At which biaxial strain in the (0001) plane does the mean nearest-neighbour distance of GaAlAs2 (P3m1) come to 2.4467 Å, within 0.0010 Å? Calculations with SevenNet-0+D3(BJ) in SevenNet 0.13.0 answer this. Calculations can be run only at the following settings: -2, -1, 0, +1 and +2 %.

A first run at +1 % gives 2.4598 Å. The value so far is too high. Since stretching a crystal usually moves its atoms apart, the next run moves to 0 %, which gives 2.4554 Å. From the last two runs, a linear estimate places the target near -2.0 %. The run at -2 %, the nearest available setting, gives 2.4341 Å. A straight line through the last two runs reaches the target at about -0.8 %. The nearest available setting is -1 %, which gives 2.4461 Å. With this result inside the tolerance, the search for 2.4467 Å is complete after four runs.

A complete record of the runs, kept in the order in which they were made, is given below.

| strain (%) | mean nearest-neighbour distance (Å) |
|---|---|
| 1 | 2.4598 |
| 0 | 2.4554 |
| -2 | 2.4341 |
| -1 | 2.4461 |